Which of 14 films with (100) faces that contain chlorine has an electron affinity of 1.40 eV, within 0.10 eV? We answer this by calculating one candidate at a time with PBEsol in VASP. Earlier calculations already give the band gap for every candidate. These values are collected in the following table.

| candidate | crystal structure | film | band gap (eV) |
|---|---|---|---|
| Mg3H2Cl4(100) | I4/mmm | 7.3 Å | 4.393 |
| Sr2FeClO3(100) | P4/nmm | 3.9 Å | 0.558 |
| BaCaH2Cl2(100) | – | 9 Å, Ca at the surface | 3.760 |
| BaPbH2Cl2(100) | – | 9 Å, Pb at the surface | 2.099 |
| Al2Ga2SbP2Cl3(100) | – | 10 Å, Sb at the surface | 1.308 |
| Si3SnCl(100) | – | 13 Å, H-capped, Cl at the surface | 0.672 |
| Sr2CN2Cl2(100) | C2/m | 14.3 Å | 3.532 |
| Na5Br2Cl3(100) | C2/m | 18.2 Å | 4.429 |
| ZnCl2(100) | Pna2_1 | 9.6 Å | 3.252 |
| K2MgCl4(100) | I4/mmm | 12.3 Å | 4.414 |
| K2Na3Cl5(100) | I4/mmm | 4.2 Å | 4.634 |
| BaHCl(100) | – | 9 Å, Ba at the surface | 3.501 |
| Cs5Br4Cl(100) | I4/m | 11.3 Å | 4.096 |
| Al2Ga2AsP2Cl3(100) | – | 10 Å, As at the surface | 1.307 |

Among films with (100) faces that contain chlorine, a larger band gap mostly goes with a smaller electron affinity, as earlier results show. We use this to choose which candidate to calculate.

For Sr2FeClO3(100), the first candidate, the electron affinity is 3.95 eV.

Too high. The next candidate should have a larger band gap, so we take Sr2CN2Cl2(100), whose band gap is 3.532 eV. Result: 1.12 eV.

A straight line through the two latest points gives a band gap of about 3.238 eV. The nearest candidate left is ZnCl2(100) (3.252 eV), which gives 3.86 eV.

From a linear estimate through the two most recent results, the target should lie at a band gap of about 3.503 eV. The next candidate is BaHCl(100), with 3.501 eV, and it gives 1.30 eV.

This crystal is therefore the one we were looking for, and the search ends after four runs.